## Screening crystals that contain gold for a target Fermi velocity

The task here is to pick out, from 11 crystals that contain gold, one with a Fermi velocity of 4.59 ×10⁵ m/s to within 0.30 ×10⁵ m/s. The Fermi velocity is calculated one crystal after another, using LDA in Quantum ESPRESSO. Before these calculations, the structures had been relaxed with PBE. Here is the known mean atomic mass for every candidate:

| candidate | mean atomic mass (u) |
|---|---|
| Au2Pt (I4/mmm) | 196.34 |
| GaAuO2 (P3m1) | 74.67 |
| CoAuAs2 (P-3m1) | 101.44 |
| AuPd (P4/nmm) | 151.69 |
| CuAgAu2 (P4/mmm) | 141.34 |
| LaAgAu (P-6m2) | 147.92 |
| ZrCu2Au (Heusler) | 103.82 |
| Zr2Au (I4/mmm) | 126.47 |
| CuAu (WC type) | 130.26 |
| Fe2CoAu (Pmmm) | 91.90 |
| MnAu2 (I4/mmm) | 149.63 |

Among crystals that contain gold, a higher mean atomic mass has mostly gone with a higher Fermi velocity in earlier results, so the search uses that as a guide. CuAgAu2 goes first and comes out at 10.58 ×10⁵ m/s. The result is above the target, so the next candidate should have a lower mean atomic mass. GaAuO2 has 74.67 u and comes out at 1.30 ×10⁵ m/s. A straight line through the last two results puts the target at a mean atomic mass of about 98.31 u. Among the remaining candidates, CoAuAs2 comes nearest, at 101.44 u. It gives 4.03 ×10⁵ m/s. The last two results, joined by a straight line, point to a mean atomic mass of about 106.93 u. Among the candidates left, ZrCu2Au is nearest, with 103.82 u, and gives 4.59 ×10⁵ m/s. Done. ZrCu2Au comes out at 4.59 ×10⁵ m/s, within range of 4.59 ×10⁵ m/s. That took four runs.